The aim is to find, among 13 crystals of space group P4_2nm that contain fluorine, one whose lattice parameter a is 5.27 Å to within 0.01 Å. Each candidate is calculated in turn with PBE+U, using VASP 6.6.1. The table below lists the mean atomic mass of each candidate, which is already known.

```
candidate  mean atomic mass (u)
FeNiAgF6                     37
VNiCuF6                      32
AlFeAgF6                     34
CrCuAgF6                     37
Fe2AgF6                      37
InNiCuF6                     39
NaCrCoF6                     28
LiVFeF6                      25
NaCrNiF6                     28
MgCrHgF6                     43
GaTlFeF6                     49
FeCuPdF6                     38
NaMnCoF6                     28
```

Past results for crystals of space group P4_2nm that contain fluorine point the way: a higher mean atomic mass has mostly come with a larger lattice parameter a, and the choice follows from that.

Our first calculation is for NaCrCoF6 and gives 4.87 Å. Too low a value calls for a higher mean atomic mass. The candidate GaTlFeF6, with 49 u, is calculated next and gives 5.26 Å. That fits the target of 5.27 Å, so this crystal is the answer.